### Target mean nearest-neighbour distance of HgTe (zinc blende): scan over biaxial strain in the (001) plane

We searched for the biaxial strain in the (001) plane that brought the mean nearest-neighbour distance of HgTe (zinc blende) to 2.8378 Å, within 0.0010 Å, using r2SCAN calculations in the unnamed plane-wave code. Runs were limited to -4.5, -3, -1.5 and 0 %, and the answer was sought among these settings only.

The search began with a run at -3 % and a result of 2.8299 Å. So far the value had been too low. It is established that stretching a crystal usually moves its atoms apart, so 0 % was chosen for the next run, and it gave 2.8464 Å.

The last two runs, joined by a straight line, pointed to about -1.6 %. The next run was therefore made at -1.5 %, the nearest available setting, and gave 2.8380 Å. This was close enough to the target, and we stopped the search at that point.

For reference, the runs described above are given below in the order in which they were performed.

```
strain (%)	mean nearest-neighbour distance (Å)
-3	2.8299
0	2.8464
-1.5	2.8380
```